# Locating the biaxial strain in the (10-10) plane that yields a desired minimum direct gap for Al2O3 (R-3c)

For Al2O3 (R-3c), we vary the biaxial strain in the (10-10) plane until the minimum direct gap matches 5.7 eV to within 0.1 eV, calculated with PBEsol in FLEUR MaX-R8.1. Only the settings 0, +0.75, +1.5 and +2.25 % are admissible for the calculations.

A first calculation at 0 % returns 6.0 eV. The first run used a setting at one end of the available range and gave a value above the target, so only settings on one side remain. The next run, at +0.75 %, gives 5.9 eV. Linear estimation from the two latest runs gives about +2.25 %. The nearest available setting is +2.25 %, which returns 5.5 eV. A linear estimate from the last two points places the target near +1.50 %. We run the closest setting, +1.5 %, and obtain 5.7 eV. The result is close enough to the target of 5.7 eV, so no further runs are needed.